### Following the density of InAuPdPt (Pmm2) as the biaxial strain in the (001) plane changes, up to the target value

For InAuPdPt (Pmm2), where does the density hit 14.841 g/cm³, to within 0.010 g/cm³, as we vary the biaxial strain in the (001) plane? We find out with PBE in VASP. Keep in mind, though, that runs are possible at -1, -0.5, 0, +0.5 and +1 % and nowhere in between.

Beginning at 0 %, the result is 14.775 g/cm³.

The value so far is too low, and since stretching a crystal usually lowers its density, the next setting to try is -0.5 %, which gives 14.840 g/cm³. So we have hit the target of 14.841 g/cm³ within the tolerance, and it took two runs in total.